We seek the biaxial strain in the (0001) plane at which Si9SnC2 (P3) has a density of 2.96 g/cm³, within 0.01 g/cm³. The answer comes from GFN1-xTB calculations in tblite. Only the settings -2, -1, 0, +1 and +2 % are available for runs.

The search begins at 0 %, with a result of 3.01 g/cm³.

The value so far is too high. It is known that stretching a crystal usually lowers its density. The next run therefore used +1 % and gave 2.96 g/cm³.

This matches the target within the tolerance, so the search ends after two runs.